For CsRbCl2 (P-3m1), the thickness of a film with (10-10) faces that brings the band gap to 5.803 eV within 0.004 eV was sought through calculations with HSE06@PBE in GPAW 26.7.0. The crystal structures had previously been relaxed with PBEsol. No settings other than 4, 8, 12 and 16 Å can be used in the calculations.

The search was begun at 16 Å, where 5.823 eV was obtained.

Since the first run, at the outermost setting, gave too high a value, only one direction was left open. Accordingly, 8 Å was examined next, and 5.792 eV was obtained.

Since the target falls between the values obtained at 8 Å and 16 Å, the next run was placed at 12 Å, giving 5.803 eV.

This lies within the tolerance, and the search was ended after three runs.